Question: at which biaxial strain in the (100) plane does WMo4S10 (Cm) reach a volume per atom of 18.3 Å³, to within 0.1 Å³? The answer comes from PET-OMat-S+D3(BJ) calculations run in UPET. Keep in mind that results exist only at 0, +1, +2 and +3 %.

The first run, at 0 %, gives 17.5 Å³. So far the result is too low. We know that stretching a crystal usually gives it more volume, so the search moves to +1 %. That run gives 17.7 Å³. Still short of the target, though moving the right way. Going on to +2 % gives 18.0 Å³. From the last two runs, a linear estimate gives roughly +3.0 %. The next run is at +3 %, the nearest available, and gives 18.3 Å³. That is within the tolerance, so the search stops here.

For reference, this is the full set of runs, in the order in which we made them.

| strain (%) | volume per atom (Å³) |
|---|---|
| 0 | 17.5 |
| 1 | 17.7 |
| 2 | 18.0 |
| 3 | 18.3 |